## Screening point defects in crystals that contain platinum by change in volume per atom

Among 9 point defects in crystals that contain platinum, the aim is one with a change in volume per atom of 2.081 %, within 0.070 %. Candidates are calculated one after another with r2SCAN+D3(BJ) in the unnamed plane-wave code. Below is the distance to the site's neighbours of each candidate, taken from earlier calculations.

```
candidate	crystal structure	defect	mean distance to neighbours (Å)
PtSnSe2S2	Imm2	6.25% Cl	2.631
Pt5Te2Se8	P-3m1	Br-doped, cell of 45 atoms	2.733
PtSe2	CdI2 type	11.1% Mg	2.621
TaPt3Se4S4	P3m1	I-doped, cell of 36 atoms	2.987
PtTeS	P-3m1	Sb-doped, cell of 24 atoms	2.661
TiPt2SnSe8	P3m1	Sb-doped, cell of 48 atoms	2.731
Pt2TeSe2S	P3m1	11.1% Cl	2.552
PtTeSe	P3m1	25% P	2.452
Pt2Sn3S10	C2/m	Cl-doped, cell of 45 atoms	2.738
```

Earlier results for point defects in crystals that contain platinum show that those with a larger distance to the site's neighbours mostly have a larger change in volume per atom. I used this to choose the candidates.

For PtSnSe2S2 with 6.25% Cl, the first candidate, the result is 0.090 %. Since the value is too low, the next choice is Cl-doped Pt2Sn3S10, whose distance to the site's neighbours is larger at 2.738 Å. The result is −0.332 %. Contrary to expectation from distance to the site's neighbours, the result for Cl-doped Pt2Sn3S10 lies further from the target. The search continues with another candidate. Since the value is too low, the next choice is I-doped TaPt3Se4S4, whose distance to the site's neighbours is larger at 2.987 Å. The result is 2.119 %. So this crystal is the one that was wanted, and no further candidates need to be checked.